The aim of this experiment is to find the biaxial strain in the (001) plane at which YSc6InN8 (Cmmm) has a volume per atom of 12.16 Å³, with a tolerance of 0.04 Å³. The runs use vdW-DF-cx in SIESTA. The possible settings for a run are limited to 0, +1.5, +3 and +4.5 %, so the answer has to be found among these values.

We begin at 0 %, which yields 11.90 Å³.

Because stretching a crystal usually gives it more volume, a result that is too low tells us which side to search next. The protocol takes +1.5 % and obtains 12.17 Å³.

The deviation from the target is now within the tolerance. The search therefore ends after two runs.